Exercise: setting the mean nearest-neighbour distance of ZrHfO4 (P-4m2) by changing the strain along [110] under uniaxial stress

The goal is to find the strain along [110] under uniaxial stress that brings the mean nearest-neighbour distance of ZrHfO4 (P-4m2) to 2.071 Å, with a tolerance of 0.001 Å. Each run is a MACE-MPA-0 calculation in MACE. In this exercise, calculations are limited to -1.6, -0.8, 0, +0.8 and +1.6 %.

At +1.6 %, the first calculation gives 2.080 Å. So far the value is too high. Since stretching a crystal usually moves its atoms apart, the next run uses 0 %, which gives 2.075 Å. Drawing a straight line through the last two results, we expect the target at about -1.28 %. We run at the closest available setting, -1.6 %, and get 2.068 Å. The linear estimate from the last two runs is about -0.91 %. Of the available settings, -0.8 % is nearest. It gives 2.072 Å. The result is within the tolerance, and the search is finished after four runs.